The aim is to find, among 8 hydrogen-doped crystals that contain oxygen, a crystal whose gap between filled and empty levels equals 2.211 eV to within 0.040 eV. Candidates are evaluated successively by r2SCAN+D3(BJ) calculations with the unnamed code. The distance to the site's neighbours of each candidate, known from earlier calculations, is listed below.

```json
[
  {"candidate": "SrSiO3", "crystal structure": "cubic perovskite", "defect": "H-doped, cell of 40 atoms", "mean distance to neighbours (Å)": 1.95},
  {"candidate": "SiO2", "crystal structure": "C2/c", "defect": "H-doped, cell of 36 atoms", "mean distance to neighbours (Å)": 1.77},
  {"candidate": "NaLiNb2O6", "crystal structure": "R3", "defect": "H-doped, cell of 40 atoms", "mean distance to neighbours (Å)": 2.17},
  {"candidate": "GeO2", "crystal structure": "P3_121", "defect": "H-doped, cell of 27 atoms", "mean distance to neighbours (Å)": 1.81},
  {"candidate": "Li2O", "crystal structure": "antifluorite", "defect": "H-doped, cell of 48 atoms", "mean distance to neighbours (Å)": 2.08},
  {"candidate": "HfO2", "crystal structure": "Pca2_1", "defect": "H-doped, cell of 24 atoms", "mean distance to neighbours (Å)": 2.21},
  {"candidate": "In2Si2O7", "crystal structure": "Fd-3m", "defect": "H-doped, cell of 44 atoms", "mean distance to neighbours (Å)": 2.00},
  {"candidate": "Sr2ZrHfO6", "crystal structure": "I4/m", "defect": "H-doped, cell of 30 atoms", "mean distance to neighbours (Å)": 2.13}
]
```

The choice of the next candidate is informed by earlier results for hydrogen-doped crystals that contain oxygen, in which the gap between filled and empty levels tends to be smaller where the distance to the site's neighbours is larger.

For the first candidate, H-doped Sr2ZrHfO6, the calculation yields 0.000 eV.

The result being too low, the search proceeds to H-doped SiO2, whose distance to the site's neighbours of 1.77 Å is smaller. It returns 2.232 eV.

Accordingly, this is the crystal in question, and the search ends here.